## Mean nearest-neighbour distance of HgS (P3_221) as a function of pressure

This entry determines the pressure at which the mean nearest-neighbour distance of HgS (P3_221) reaches 2.391 Å, within 0.001 Å, using r2SCAN+D3(BJ) calculations in VASP. Of all possible settings, only 0, 0.5, 1, 1.5 and 2 GPa are covered by calculations.

The search begins at 2 GPa, with a result of 2.400 Å. Too high a value at the very first setting, which lies at one end of the range, leaves settings on one side only. Of these, 1.5 GPa is tried next and gives 2.397 Å. The last two runs, joined by a straight line, point to roughly 0.50 GPa. 0.5 GPa is the closest setting available and yields 2.391 Å. With that, the result lies within the tolerance, and the search stops after three runs.